Which of 11 crystals of space group P4/mmm that contain oxygen has a shear modulus of 101.96 GPa, within 2.00 GPa? The shear modulus is calculated for one candidate at a time, with PBEsol in the unnamed plane-wave code.

Earlier calculations give the formation energy of each candidate. The table lists these values.

| candidate | formation energy (eV/atom) |
|---|---|
| Ca3ZnO4 | -2.5750 |
| SrHfTi2O6 | -2.8081 |
| Ca6SiGeO2 | -1.5868 |
| Ba2ZrNbO6 | -3.1546 |
| Ba2ZrHfO6 | -3.4039 |
| Ba2TiNbO6 | -3.1100 |
| BaSrHf2O6 | -3.4023 |
| Ba2ZrSnO6 | -2.8540 |
| Ba2HfNbO6 | -3.1742 |
| Ca3HgO4 | -2.3606 |
| NaLaPb2O6 | -1.5682 |

Earlier results for crystals of space group P4/mmm that contain oxygen show a trend. Those with a higher formation energy mostly have a lower shear modulus. We use this to guide the choice. The first candidate is Ba2ZrNbO6. Its shear modulus comes out at 95.85 GPa. The result is below the target. The next choice is BaSrHf2O6, with a lower formation energy of -3.4023 eV/atom. It gives 103.01 GPa. With 103.01 GPa, BaSrHf2O6 meets the target. In total, two runs were made.